Target strain normal to the plane of BaZr2PbO6 (Amm2) and the corresponding biaxial strain in the (001) plane

This memo sets out a search for the biaxial strain in the (001) plane giving BaZr2PbO6 (Amm2) a strain normal to the plane of 3.3 % within 0.3 %, using PET-OMat-S calculations in UPET. Only the settings -2.4, -1.2, +1.2 and +2.4 % are available for calculation.

We began at +2.4 %, which gives −1.8 %.

It is known that a crystal that is stretched in a plane usually gets thinner across it. As the present value is too low, the next run uses −1.2 %, which returns 1.4 %.

Drawing a straight line through the two most recent results puts the target near −3.3 %. At −2.4 %, the closest available setting, the result is 3.4 %.

This meets the target of 3.3 % within tolerance. The search is complete after three runs.